Which of 11 films that contain germanium has an ionisation energy of 4.417 eV, within 0.100 eV? We calculate the ionisation energy with PBEsol in the unnamed code, one candidate at a time.

From earlier calculations, we already know the mean nearest-neighbour distance of each candidate. They are listed here.

<table>
<tr><th>candidate</th><th>crystal structure</th><th>film</th><th>mean nearest-neighbour distance (Å)</th></tr>
<tr><td>SiGeO4(010)</td><td>Cmmm</td><td>12.3 Å</td><td>1.796</td></tr>
<tr><td>Ge2BiSbTe5(010)</td><td>Cm</td><td>12.1 Å</td><td>2.804</td></tr>
<tr><td>HfGeO4(001)</td><td>I4_1/a</td><td>10.5 Å</td><td>1.834</td></tr>
<tr><td>GeSb2Te4(0001)</td><td>R-3m</td><td>12.9 Å</td><td>2.958</td></tr>
<tr><td>LiGe2N3(110)</td><td>Cmc2_1</td><td>14.3 Å</td><td>1.847</td></tr>
<tr><td>GeSn4Te5(110)</td><td>I4</td><td>13.9 Å</td><td>2.936</td></tr>
<tr><td>MgSc2GeO6(010)</td><td>P2_1/c</td><td>10.6 Å</td><td>1.920</td></tr>
<tr><td>In2Ge2O7(110)</td><td>C2/m</td><td>10.5 Å</td><td>1.831</td></tr>
<tr><td>Zn2GeSnAs4(100)</td><td>I-4</td><td>5.7 Å</td><td>2.437</td></tr>
<tr><td>GeBi2Te2Se2(10-11)</td><td>R-3m</td><td>3.6 Å</td><td>2.764</td></tr>
<tr><td>ThGeO4(001)</td><td>I4_1/a</td><td>5.7 Å</td><td>1.863</td></tr>
</table>

For films that contain germanium, earlier results suggest that a larger mean nearest-neighbour distance usually goes with a lower ionisation energy. This helps us decide which candidate to try.

To begin, we take In2Ge2O7(110), which gives 7.431 eV.

We are above the target, so we go to GeSn4Te5(110), whose mean nearest-neighbour distance of 2.936 Å is larger. This gives 4.352 eV.

This crystal matches the target closely enough, and the search is complete.